### InAgSe2 (I-42d): choice of share of Se replaced by S for a target lattice parameter c

For InAgSe2 (I-42d), the share of Se replaced by S is varied until the lattice parameter c comes within 0.03 Å of 11.78 Å. All runs use PBE in VASP. The choice of setting is limited to 0, 25, 50, 75 and 100 %.

The search starts at 75 %. The result there is 11.63 Å. The result is too low. With only one point, the direction is unknown. A second run at 25 % gives 11.92 Å.

The last two points, joined by a straight line, meet the target at about 49 %. The closest setting on offer is 50 %. There the value is 11.80 Å. The result meets the target within the tolerance. No further runs are needed.

All runs described above are listed below in the order they were made.

```
share replaced (%)  c (Å)
75                  11.63
25                  11.92
50                  11.80
```